**Matching a target Young's modulus within a set of crystals that contain sodium**

We have 12 crystals that contain sodium. We want one whose Young's modulus is 20.53 GPa, give or take 3.00 GPa. The Young's modulus comes from LDA calculations in VASP 6.6.1, one crystal after another.

We already know the mean nearest-neighbour distance of every candidate from earlier calculations. Here they are.

```
candidate	structure	mean nearest-neighbour distance (Å)
Na2TaNbO6	R3	2.00
Na2PdC2	P-3m1	1.92
NaCdP	P6_3mc	2.60
NaTlF4	R-3m	2.20
NaInO	P4/mmm	2.24
Na3ICl2	P-6m2	2.85
Na2Zn3Te4	P-43m	2.73
NaYS2	R-3m	2.74
Cs2NaScF6	Fm-3m	2.24
KNaTe	P4/nmm	3.18
Na3Pb2	Cmmm	3.25
NaMoS3	cubic perovskite	2.52
```

In crystals that contain sodium, mean nearest-neighbour distance and Young's modulus mostly move in opposite directions: a larger mean nearest-neighbour distance goes with a lower Young's modulus. Earlier results show this, and we use it here.

1. We start with Na2PdC2. The result is 61.01 GPa.
2. This is too high. So the next crystal should have a larger mean nearest-neighbour distance. We take NaInO, with mean nearest-neighbour distance 2.24 Å. It gives 104.01 GPa.
3. NaInO breaks the rule of thumb. Its result moved away from the target. Clearly mean nearest-neighbour distance is not the only factor. We go on. Since the result is too high, we choose a crystal with a larger mean nearest-neighbour distance. This is Na3ICl2, at 2.85 Å. Its result is 26.04 GPa.
4. Too high. We move to a larger mean nearest-neighbour distance and pick KNaTe, whose mean nearest-neighbour distance is 3.18 Å. This gives 27.79 GPa.
5. The result for KNaTe moved away from the target. This goes against the rule of thumb. So mean nearest-neighbour distance is not all that counts. The search goes on. Since the result is too high, we choose a crystal with a larger mean nearest-neighbour distance. This is Na3Pb2, at 3.25 Å. Its result is 21.72 GPa.

So the search ends with this crystal, close enough to 20.53 GPa.